## Screening of crystals that contain platinum by effective hole mass

A crystal with an effective hole mass of 0.23 mₑ, to within 0.05 mₑ, is to be found among 14 crystals that contain platinum. Each candidate is calculated in turn with rev-vdW-DF2 in CP2K 2026.2.

The band gap of each candidate, known from earlier calculations, is listed in the following table.

```
candidate,structure,band gap (eV)
ZrPtSe2S2,P2/m,0.382
ZrPtS4,P2/m,0.589
Zr2PtSnS8,C2/m,0.395
HfPtSe2S2,P2/m,0.464
ZrPt2SnS8,P2,1.101
TiPtS4,P2/m,0.371
ScPtSb,half-Heusler,0.617
PtSn3Se8,C2/m,0.293
Pt2SnS6,P-31m,0.945
PtSnS4,P3m1,0.554
Cs2PdPt2Se4,Fmmm,0.653
PtSnS4,P-3m1,0.490
PtSnS4,C2/m,0.584
Na2PtF6,P-3m1,2.278
```

Among crystals that contain platinum, a larger band gap has mostly been found together with a larger effective hole mass in earlier results, and the selection was guided accordingly.

The search begins with Na2PtF6, which gives 3.41 mₑ. The last value lies above the target. Moving to a smaller band gap, TiPtS4 (0.371 eV) is calculated, and 0.50 mₑ is obtained. Since the value is too high, a candidate with a smaller band gap is chosen. PtSn3Se8 (0.293 eV) gives 0.23 mₑ. The target of 0.23 mₑ is matched within the tolerance by this crystal, and the search was closed after three runs.